The aim was to find the share of Ni replaced by Pt at which the density of AlNi3 (Cu3Au type) reached 12.84 g/cm³, within 0.50 g/cm³. Each run was a PET-OMat-S calculation in UPET. Only 0, 16.7, 50, 83.3 and 100 % were available as settings for the runs.

The starting point was 16.7 %, where the value came out as 9.40 g/cm³. Since the result was too low and a single run did not show the direction, 0 % was tried next. The value there was 7.51 g/cm³. A linear estimate from the last two runs put the target at about 47 %, so the next run was at 50 %, the closest setting available. It gave 12.77 g/cm³. That value was close enough to 12.84 g/cm³, and the search stopped there, having taken three runs.

The table below lists all runs described above, in the order in which they were made.

| share replaced (%) | density (g/cm³) |
|---|---|
| 16.7 | 9.40 |
| 0 | 7.51 |
| 50 | 12.77 |